Finding a crystal with a set formation energy among crystals of space group P2_1/c

Out of 11 crystals of space group P2_1/c, we want the one with a formation energy of -0.690 eV/atom within 0.100 eV/atom. The formation energy comes from PBE calculations in Quantum ESPRESSO 7.5, done candidate by candidate.

The table below lists the volume per atom of each candidate, taken from earlier calculations.

```
candidate  volume per atom (Å³)
ZrTiO4                    11.79
TaRuS4                    16.96
CoAuSe4                   19.65
Li2SO4                    12.25
Y2ZrZnO6                  12.61
HfGeO4                    11.25
CuBr2                     24.37
CuF2                      12.03
La2ScInO6                 13.99
LiMoP2O8                  12.49
WO3                       14.35
```

To pick candidates we lean on earlier results for crystals of space group P2_1/c: those with a larger volume per atom mostly have a higher formation energy.

We start with ZrTiO4, which gives -3.175 eV/atom. To bring the value up we choose a larger volume per atom: CoAuSe4 has 19.65 Å³ and gives -0.100 eV/atom. Fitting a straight line to the last two results gives an estimated volume per atom of 18.14 Å³. TaRuS4, at 16.96 Å³, is the best match left. It yields -0.491 eV/atom. From the two latest results, a straight line gives a volume per atom of roughly 15.59 Å³. Among those left, WO3 is nearest with 14.35 Å³, and its result is -2.142 eV/atom. Closing this search with no result. The volume per atom we need lies between 14.35 Å³ and 16.96 Å³, judging from the results and from the rule we used to choose candidates. There is no candidate left untried in that range. Our best result was -0.491 eV/atom, obtained for TaRuS4.